**Adjusting the biaxial strain in the (0001) plane until Ga5Sb3As2 (R3m) has the required volume per atom**

The question is which biaxial strain in the (0001) plane gives Ga5Sb3As2 (R3m) a volume per atom of 27.34 Å³, to within 0.04 Å³. I answered it with CHGNet 0.3.0 calculations in the chgnet package. Runs are only available at -0.75, 0, +0.75 and +1.5 %.

Starting at 0 %: 27.25 Å³. The value is too low, and since stretching a crystal usually gives it more volume, the next run uses +0.75 %. It gives 27.45 Å³. The target of 27.34 Å³ lies between the results for 0 % and +0.75 %, which are adjacent settings, yet neither is within the tolerance. 0 % comes closest at 27.25 Å³. Linear interpolation puts the crossing near +0.34 %.